The task is to find, among 13 molybdenum vacancies, one with a defect formation energy of 5.878 eV, give or take 0.100 eV. Candidates are calculated one by one with PBE+D3(BJ) in VASP 6.6.1.

Previous calculations supply the outward shift of the neighbours of all the candidates, gathered in the table below.

```
candidate   crystal structure                                                                  defect  mean outward shift of neighbours (Å)
NbMoSe2S2                P3m1                                            Mo vacancy, cell of 23 atoms                                  0.03
MoTeSe                  P-6m2                             Mo vacancy (next to 6 Te), cell of 23 atoms                                 -0.11
MoTeS                   P-3m1                              Mo vacancy (next to 6 S), cell of 35 atoms                                  0.20
Mo4TeSe3S4               P3m1                              Mo vacancy (site 3 of 4), cell of 35 atoms                                  0.02
ZrWMo2S8                 Pmm2                              Mo vacancy (site 1 of 2), cell of 23 atoms                                  0.10
WMoTeSe3                 Imm2                                            Mo vacancy, cell of 23 atoms                                  0.01
Mo4Se7S                    Cm                              Mo vacancy (site 3 of 4), cell of 23 atoms                                 -0.02
Mo4TeSe4S3                 Pm               Mo vacancy (next to 3 S, 2 Se and 1 Te), cell of 23 atoms                                  0.00
TaMo3Se2S6               P3m1                              Mo vacancy (site 3 of 3), cell of 35 atoms                                  0.11
MoSe2                P6_3/mmc                                            Mo vacancy, cell of 23 atoms                                 -0.07
NbMoSe4                 P-6m2                                            Mo vacancy, cell of 23 atoms                                 -0.07
WMo3Se2S6               P-6m2                              Mo vacancy (site 2 of 2), cell of 35 atoms                                  0.05
MoS2                 P6_3/mmc  Mo vacancy, +2.4% biaxial strain in the (0001) plane, cell of 23 atoms                                  0.02
```

Previous results for molybdenum vacancies suggest a useful rule: where the outward shift of the neighbours is larger, the defect formation energy is mostly higher too. The search makes use of this.

The first candidate is the Mo vacancy in Mo4TeSe4S3, with a defect formation energy of 4.709 eV. The result falls short, pointing to a crystal with a larger outward shift of the neighbours. We take the Mo vacancy in ZrWMo2S8, at 0.10 Å, and obtain 4.358 eV. Here the rule of thumb fails: the value for the Mo vacancy in ZrWMo2S8 moves away from the target, so the outward shift of the neighbours cannot be all that matters. The search carries on. To bring the value up, the next choice has a larger outward shift of the neighbours: the Mo vacancy in MoTeS, at 0.20 Å, giving 5.917 eV. This is the crystal being sought, so the search ends here.